**Finding the biaxial strain in its plane at which MoS2 (single layer) has a given electron affinity**

The task is to find the biaxial strain in its plane at which MoS2 (single layer) has an electron affinity of 4.802 eV. A deviation of 0.030 eV is allowed. Each run is a calculation with LAK, done in VASP. A calculation is possible at 0, +1, +2 and +4 %, but at no other setting.

The first run is at +2 %. It gives 4.864 eV. This is too high. One run does not show which way to go. So a second run is made at +1 %. It gives 4.710 eV. Compare the neighbouring settings +1 % and +2 %. One result lies above 4.802 eV and one below. Neither is within the tolerance, so no setting fits. The nearer result belongs to +2 %: 4.864 eV. A straight line between them meets the target at about +1.6 %.